### Matching the band gap to a target across crystals of three elements

Among 11 crystals of three elements, which reaches a band gap of 2.5 eV to within 0.2 eV? VASP calculations with r2SCAN+rVV10, one candidate at a time, will tell. Structures were relaxed beforehand with PBE.

The mean atomic mass of each candidate, known beforehand, is listed below.

\begin{tabular}{lrr}
\hline
candidate & structure & mean atomic mass (u) \\
\hline
Li6Hf2O7 & C2/c & 34.04 \\
Ga3Sb2P & I-4m2 & 80.61 \\
Al3Sb2N & P3m1 & 56.41 \\
TaNbN2 & P-6m2 & 75.47 \\
Al6As2C3 & R-3m & 31.62 \\
ScAlO3 & Cm & 23.99 \\
AlCu6Sn & Pmm2 & 65.87 \\
MgCd3S4 & Amm2 & 61.22 \\
NbAlO4 & P-4m2 & 30.65 \\
In2BiP & R3m & 117.40 \\
ScInSe3 & Cm & 79.34 \\
\hline
\end{tabular}

Among crystals of three elements, a higher mean atomic mass has mostly gone with a smaller band gap in earlier results, and the search uses this. First run: AlCu6Sn, giving 0.0 eV. The value falls short of the target, so the next candidate has a lower mean atomic mass. NbAlO4, at 30.65 u, gives 2.6 eV. It meets the target 2.5 eV, and the search ends with this crystal.